For HgTe (zinc blende), which share of Hg replaced by Mg gives a mean nearest-neighbour distance of 2.8056 Å, within 0.0001 Å? We answer this with calculations in SIESTA, using WC. Calculations can be run only at the following settings: 0, 25, 50, 75 and 100 %.

We begin at 100 %, which gives 2.8053 Å.

With the first run already at an end of the range and its value too low, there was just one direction left to go. Moving that way to 50 % gave 2.8087 Å.

One result at 50 % and another at 100 % lie on either side of the target, so we take 75 %, which lies between them. The result is 2.8056 Å.

This is within the tolerance of the target, and the search is complete.